Which of 11 crystals that contain chromium comes to a longitudinal speed of sound of 4.7 km/s, within 0.2 km/s, is found by calculating the candidates one after another with MACE-MPA-0 in MACE 0.3.16.

The table below gives the volume per atom for each candidate, taken from earlier calculations.

```
candidate           volume per atom (Å³)
Nb3CrMoN5 (P3m1)                  10.341
MnCrSe2 (Imm2)                    19.417
CrCoSn2 (P2/m)                    18.157
Cr6AlGa (Pm-3)                    12.274
Hf2CrCN2 (I4/mmm)                 10.762
Cr2AlSi (P6_3/mmc)                12.422
CrC (WC type)                      8.176
ScCrO3 (R32)                      11.143
CrNi6Mo (Pmm2)                    11.594
CrFeB8 (P2/m)                      7.293
MnCrTe2 (R3m)                     31.866
```

The choice of candidates is guided by what earlier results show for crystals that contain chromium: a larger volume per atom usually comes with a lower longitudinal speed of sound.

The first candidate is Cr6AlGa, whose longitudinal speed of sound comes out at 6.9 km/s.

This is too high, so the next candidate should have a larger volume per atom: MnCrSe2, with 19.417 Å³. It gives 4.0 km/s.

A linear estimate from the two latest results suggests a volume per atom of roughly 17.693 Å³. Among those not yet tried, CrCoSn2 is nearest, with 18.157 Å³. Its result is 4.6 km/s.

The value now falls within the accepted range around the target, so this is the crystal the search was after.